This search looked for the strain along [0001] under uniaxial stress at which SiGe (wurtzite) had a volume per atom of 21.53 Å³, within 0.03 Å³. All runs used PBE in GPAW. Runs were limited to -3.6, -2.4, -1.2 and 0 %, and the answer was sought among these settings only.

A first run was made at 0 %. It gave 22.08 Å³. Because stretching a crystal usually gives it more volume, a value that was too high pointed towards -1.2 %. The run at -1.2 % gave 21.88 Å³. Drawing a straight line through the last two results gave about -3.3 % for the target. The run at -3.6 %, the nearest possible setting, gave 21.51 Å³. With this result inside the tolerance, the search was complete after three runs.

The table below lists all runs described above, in the order in which they were made.

<table>
<tr><th>strain (%)</th><th>volume per atom (Å³)</th></tr>
<tr><td>0</td><td>22.08</td></tr>
<tr><td>-1.2</td><td>21.88</td></tr>
<tr><td>-3.6</td><td>21.51</td></tr>
</table>